The question addressed here is which strain along [110] under uniaxial stress gives Sr3SnO (Pm-3m) a density of 5.00 g/cm³, to within 0.01 g/cm³. Runs are carried out with PBE+D3(BJ) in CP2K 2026.2. The set of permitted settings is limited to -3, -2, -1 and 0 %, and any run must use one of these.

Starting at 0 % yields 4.90 g/cm³. It is known that stretching a crystal usually lowers its density. With the present value too low, the search therefore moves to -2 %, which returns 4.97 g/cm³. A straight line through the last two runs reaches the target at about -2.9 %. The nearest available setting is -3 %, which gives 5.00 g/cm³. This falls within tolerance, so the search is complete after three runs.